Search log for GeO2 (rutile): which biaxial strain in the (100) plane gives a volume per atom of 9.57 Å³, with a tolerance of 0.01 Å³? Each point is a rigid-ion Morse calculation in LAMMPS 22 Jul 2025. Runs can be done at -0.75, 0, +0.75 and +1.5 % only.

Run 1, at 0 %, comes out at 9.40 Å³. Because stretching a crystal usually gives it more volume, a value that is too low means stepping toward +0.75 %. Result: 9.49 Å³. A straight line through the last two runs reaches the target near +1.42 %. The nearest available setting is +1.5 %, which gives 9.57 Å³. Close enough to 9.57 Å³. Done after three runs.

The table below collects every run so far, in order of execution.

```
strain (%)  volume per atom (Å³)
0                           9.40
0.75                        9.49
1.5                         9.57
```